This search covers 9 crystals of 5 elements and targets a shear modulus of 22.36 GPa within 1.00 GPa. The shear modulus is calculated for each candidate in turn, with PET-OMAD-S in UPET 0.3.1. Earlier calculations give the mean nearest-neighbour distance of each candidate, listed below.

```
candidate      structure  mean nearest-neighbour distance (Å)
BaSr2Al3Si3H3         R3                               2.1240
Al4GaInAs2P4          C2                               2.3999
Al2In2SbAs2P        Amm2                               2.5030
TiPd2PtSi3Ge          Pm                               2.4715
AlTlPt4P3I3         P3m1                               2.5150
ScNbSiGeTe8           Cm                               2.7142
Al2In2BiSbAs2       Pmm2                               2.5943
Zn2Cd2TeSeS2        Fmm2                               2.4505
ZrHf3Ti2C3N3        P31m                               2.1931
```

For crystals of 5 elements, earlier results suggest that the shear modulus is mostly lower where the mean nearest-neighbour distance is larger, and the search follows this trend.

1. Starting with ScNbSiGeTe8, we obtain a shear modulus of 18.77 GPa.
2. Since the value falls short, we try Al2In2BiSbAs2, whose mean nearest-neighbour distance is smaller at 2.5943 Å. It gives 22.12 GPa.

This is the crystal we were after, which completes the search.